A wanted maximum zone-centre phonon frequency without LO shift among crystals that contain arsenic: search notes

Among 11 crystals that contain arsenic, I want the one whose maximum zone-centre phonon frequency without LO shift comes to 172 cm⁻¹ within 7 cm⁻¹. The maximum zone-centre phonon frequency without LO shift is calculated with PW91 in SIESTA, candidate by candidate. From earlier calculations I already have the mean nearest-neighbour distance of each candidate:

| candidate | mean nearest-neighbour distance (Å) |
|---|---|
| AlAs (rock salt) | 2.66 |
| GaInAsN (R3m) | 2.29 |
| Na3As (Fm-3m) | 3.11 |
| AlAs (zinc blende) | 2.49 |
| Ga2SbAs (P-4m2) | 2.58 |
| InAs (zinc blende) | 2.69 |
| In2AsP (R3m) | 2.62 |
| In2AsP (R-3m) | 2.82 |
| Mg3As2 (P-3m1) | 2.70 |
| LaPd2As2 (P4/mmm) | 2.74 |
| AlIn3BiAs3 (Amm2) | 2.67 |

For crystals that contain arsenic, earlier results suggest that the maximum zone-centre phonon frequency without LO shift is mostly lower where the mean nearest-neighbour distance is larger. I pick candidates on that basis.

I start with AlAs (zinc blende): 350 cm⁻¹. Since the value is too high, I pick In2AsP (R-3m), whose mean nearest-neighbour distance is larger at 2.82 Å. Result: 193 cm⁻¹. Too high, so next a crystal with a larger mean nearest-neighbour distance: Na3As, at 3.11 Å. It gives 168 cm⁻¹. This is the crystal I was looking for, and the search ends after three runs.